Goal: among 8 crystals with the cubic perovskite structure, find one whose density of states near the Fermi level is 0.203 states/eV per atom within 0.003 states/eV per atom. Calculations use TPSS in VASP, one crystal at a time. The structures were relaxed beforehand with r2SCAN.

The table lists the known mean atomic mass of every candidate.

```
candidate  mean atomic mass (u)
LaCuO3                    50.09
SrNbO3                    45.70
LuCuO3                    57.30
CsHgBr3                  114.64
TlHgBr3                  128.94
RbHgBr3                  105.15
KHgBr3                    95.88
YCuO3                     40.09
```

Earlier results show a trend for crystals with the cubic perovskite structure. A higher mean atomic mass usually comes with a lower density of states near the Fermi level. We choose candidates with this in mind.

The first candidate is KHgBr3. Its density of states near the Fermi level comes out as 0.161 states/eV per atom. That falls short. A lower mean atomic mass should help, so we take LaCuO3 with 50.09 u. It yields 0.227 states/eV per atom. A line through the last two points suggests a mean atomic mass of roughly 66.74 u. Among those left, LuCuO3 is closest at 57.30 u and gives 0.201 states/eV per atom. This crystal is the one we were looking for.